### Finding the share of Al replaced by B at which AlP (zinc blende) reaches a given lattice parameter a

Consider AlP (zinc blende). Calculations with PET-OMat-S in UPET are used to find the share of Al replaced by B at which its lattice parameter a equals 4.54 Å, to within 0.05 Å. We are restricted to the settings 0, 25, 75 and 100 %, and no other runs can be performed.

Our first run is made at 25 %, and it gives 5.27 Å. That lies too high, but with only one result we cannot yet tell which way to move. A second run at 0 % gives 5.51 Å.

That step made things worse, so the next setting, 75 %, lies on the other side. It gives 4.82 Å. We are closer but not yet there, so we continue in the same direction to 100 %, where we find 4.55 Å. This falls within the tolerance, and with it the search ends after four runs in all.